We ask at which pressure the mean nearest-neighbour distance of LiF (rock salt) reaches 1.984 Å, within 0.004 Å, and answer with PET-OMat-S calculations in UPET. Runs are available at 0, 2.5, 5, 7.5 and 10 GPa and at no other setting.

Our first run uses 0 GPa and returns 2.030 Å. With the value too high, the study turns to the side that the physics favours, because pressure usually brings the atoms closer together. It runs 5 GPa and obtains 1.987 Å. That meets the target of 1.984 Å within the tolerance, and the search stops after two runs.